## Finding the strain along [100] under uniaxial stress that gives GaTlTeSe (Fmmm) a desired band gap

At which strain along [100] under uniaxial stress does the band gap of GaTlTeSe (Fmmm) come to 0.436 eV, within a tolerance of 0.005 eV? To answer this, a series of PBE calculations was run in GPAW 26.7.0. Calculations are available only at -2, -1, 0, +1 and +2 %, so the answer can be given only in terms of these settings.

At +1 %, the initial run produces 0.463 eV.

With the value too high and only one point available, it is unclear which way the setting should move, so a further run is made at 0 %, where the result is 0.439 eV. With this value inside the tolerance, the search is complete, having taken two runs in total.